## Matching a target change in volume per atom in Ru (hcp) through the pressure

To find the pressure at which the change in volume per atom of Ru (hcp) comes to −0.580 % (within 0.040 %), I ran EAM calculations in LAMMPS 22 Jul 2025. Keep in mind that calculations could only be done for 2.5, 5, 7.5 and 10 GPa.

A first run at 7.5 GPa yields −1.211 %.

Since the value is too low and a single point gives no direction, I tried 2.5 GPa next, which gives −0.574 %. That is within tolerance of the target, so the search stops here.